**Screening crystals that contain boron for a target transverse speed of sound**

Among 11 crystals that contain boron, which one has a transverse speed of sound of 3.169 km/s to within 0.070 km/s? I find out by calculating candidates one by one with MACE-MPA-0, in MACE 0.3.16.

The volume per atom of each candidate is known from earlier calculations and is listed below.

| candidate | volume per atom (Å³) |
|---|---|
| Al3B2Sb4As (Imm2) | 23.72 |
| Fe3CoB4 (Imm2) | 7.77 |
| FeCo3B4 (Cm) | 7.84 |
| HfTaB2 (P4/mmm) | 13.16 |
| Al4B2As5P (Cm) | 19.68 |
| Ga3InB2P6 (C2) | 18.07 |
| AlGaB2N4 (Cm) | 8.40 |
| Fe2CoNiB4 (Pm) | 7.82 |
| GaFe2B2 (Cmmm) | 8.98 |
| ReMoB2 (I-4m2) | 10.21 |
| CoNiMo6B6 (C2/m) | 10.28 |

Earlier results for crystals that contain boron show that those with a larger volume per atom mostly have a lower transverse speed of sound, and I use this to guide the choice. For FeCo3B4, the first candidate, the result is 4.192 km/s. Since the result lies above the target, I choose a candidate with a larger volume per atom. It is HfTaB2 (13.16 Å³), and the result is 3.400 km/s. That is too high, so I turn to a crystal with a larger volume per atom: Ga3InB2P6, whose volume per atom is 18.07 Å³. It gives 3.196 km/s. The search is complete after three runs, since this is the crystal sought.